**The density of crystals of space group I4_1/amd: locating a chosen value**

Among 15 crystals of space group I4_1/amd, the aim is to find one with a density of 8.23 g/cm³, within 0.20 g/cm³, by calculating the density with PET-OMat-S+D3(BJ) in UPET for one candidate after another. Already known for each candidate is the mean atomic mass, given in the following table.

| candidate | mean atomic mass (u) |
|---|---|
| YVO4 | 33.97 |
| SiO2 | 20.03 |
| BiVO4 | 53.99 |
| LuVS4 | 59.03 |
| YGaN2 | 46.66 |
| YInN2 | 57.94 |
| SnSiO4 | 35.13 |
| Li3BN2 | 9.94 |
| BaNa4N2 | 36.76 |
| MgZnF4 | 27.61 |
| HfSiO4 | 45.10 |
| ZrO2 | 41.07 |
| AuBr | 138.44 |
| YScN2 | 40.47 |
| LaVO4 | 42.31 |

The choice is guided by earlier results for crystals of space group I4_1/amd: in these, a higher mean atomic mass mostly comes with a higher density.

To begin with, ZrO2 is calculated and yields 4.74 g/cm³. Since the result is too low, the next candidate has a higher mean atomic mass. This is AuBr, at 138.44 u, and it gives 8.15 g/cm³. The crystal thus meets the target within the tolerance, and the search ended.